Goal: a minimum direct gap of 5.43 eV, within 0.10 eV, among 16 crystals that contain tantalum. Candidates are calculated singly with HSEsol in VASP. The structures used here come from an earlier relaxation with PBEsol. Known values of the mean atomic mass for the candidates are listed here.

```
candidate              mean atomic mass (u)
TaCoSn (half-Heusler)                119.53
Mg4Ta2O9 (P-3c1)                      40.21
LaTaO4 (P-4m2)                        63.98
Ta2Pb2O7 (Fd-3m)                      80.75
Ta2Cd2O7 (Fd-3m)                      63.52
Ca2Ta2O7 (Fd-3m)                      50.37
YTaO4 (P2/c)                          55.64
Ta2O5 (Cmmm)                          63.13
Ta2SbAsO8 (P1)                        57.21
YScTa2O8 (P2)                         51.98
NaTa3O8 (Pmmn)                        57.82
Ba2TaBiO6 (Fm-3m)                     76.06
ScTaO4 (C2/c)                         48.32
Ta2Hg2O7 (Fd-3m)                      79.55
TaInO4 (P2/c)                         59.96
ScTaO4 (P-1)                          48.32
```

Earlier results hold a useful trend for crystals that contain tantalum. Their minimum direct gaps mostly fall as their mean atomic masses rise, so a higher mean atomic mass points to a smaller minimum direct gap, and this guides the choice. Starting with Ta2Cd2O7, the minimum direct gap comes out as 4.00 eV. The value falls short of the target. A crystal with a lower mean atomic mass is next, Mg4Ta2O9 with 40.21 u, and it gives 5.83 eV. The result is too high. With a higher mean atomic mass of 48.32 u, ScTaO4 (C2/c) is next and gives 5.37 eV. This is the crystal sought. It was found after three runs.